One candidate at a time, the refractive index of 11 crystals of space group R-3m is calculated with PBEsol in VASP until one lies within 0.05 of 1.78.

Each candidate's minimum direct gap, known from earlier calculations, appears in the following table.

\begin{tabular}{lr}
\hline
candidate & minimum direct gap (eV) \\
\hline
Tl2BrCl & 1.94 \\
NaAgBr2 & 2.10 \\
BaCdC2O6 & 2.75 \\
K2ZnC2O6 & 2.88 \\
ScAgO2 & 2.69 \\
CsLaTe2 & 1.93 \\
MgGeO2 & 1.37 \\
HfZnN2 & 2.58 \\
NaAgF2 & 1.56 \\
NaNbN2 & 1.33 \\
NaAgCl2 & 2.48 \\
\hline
\end{tabular}

The choice draws on earlier results for crystals of space group R-3m: those with a larger minimum direct gap mostly show a lower refractive index.

First in line is ScAgO2, whose refractive index is 2.47. Too high. Next comes K2ZnC2O6, whose minimum direct gap is larger, at 2.88 eV, and its result is 1.69. A straight line through the last two results puts the target at a minimum direct gap of about 2.86 eV. Of those left, BaCdC2O6 comes nearest (2.75 eV), and it gives 1.76. That value lies close enough to 1.78, and this crystal ends the search after three runs.